## Crystals that contain chlorine: screening for a given maximum zone-centre phonon frequency without LO shift

Among 10 crystals that contain chlorine, I wanted one with a maximum zone-centre phonon frequency without LO shift of 3083 cm⁻¹, to within 100 cm⁻¹. The maximum zone-centre phonon frequency without LO shift was calculated with rVV10 in the unnamed code for one candidate at a time.

The table below gives the mean nearest-neighbour distance of each candidate, taken from earlier calculations.

| candidate | mean nearest-neighbour distance (Å) |
|---|---|
| CdCl2 (R-3m) | 2.68 |
| PdIClO8 (R3) | 1.71 |
| H5C9SClO (P-1) | 1.28 |
| CoCl2 (CdI2 type) | 2.45 |
| CdGe2Cl6 (P-3m1) | 2.71 |
| NiH12C12N2Cl4 (P-1) | 1.29 |
| C5Cl4 (P2_1/c) | 1.55 |
| Cu2ReCl6 (R-3) | 2.27 |
| VClO (Pmmn) | 2.10 |
| Li2ReCl6 (R-3) | 2.41 |

In earlier results for crystals that contain chlorine, the maximum zone-centre phonon frequency without LO shift is mostly lower when the mean nearest-neighbour distance is larger. This trend guides the choice. I started with C5Cl4, which gives 1494 cm⁻¹. That is too low, so next is a crystal with a smaller mean nearest-neighbour distance: H5C9SClO, with 1.28 Å. It gives 3130 cm⁻¹. That is close enough to 3083 cm⁻¹, so the search ends with this crystal.